The question is which biaxial strain in the (100) plane gives Rb2GeS3 (C2/m) an in-plane stress of -0.168 GPa, allowing 0.030 GPa. It is settled by PBE calculations in GPAW 26.7.0. Runs exist for -1, -0.5, +0.5 and +1 % only.

At -1 %, the starting point, the result is -0.327 GPa.

The value so far is too low. Since more stretching needs more tensile stress, the next setting is -0.5 %, on the side this points to. It gives -0.158 GPa.

The search is complete after two runs, since the result lies within the tolerance.

An exact value of -0.168 GPa corresponds, by interpolation, to about -0.530 %.